Calculations with PBE+D3(BJ) in VASP are used to find the biaxial strain in the (0001) plane at which the birefringence of ZrMo2O8 (P-3m1) comes to -0.1507, within 0.0030. Runs are possible at -1.5, -0.75, 0, +0.75 and +1.5 % and at no other settings.

A first run was made at 0 %, giving -0.1828. As the value is too low and the direction could not yet be judged, a second run was carried out at −0.75 %. A value of -0.1674 was obtained. The linear estimate based on the last two runs is about −1.56 %. Since −1.5 % is the nearest available setting, it was chosen, giving -0.1514. The tolerance is met, so the search is ended here.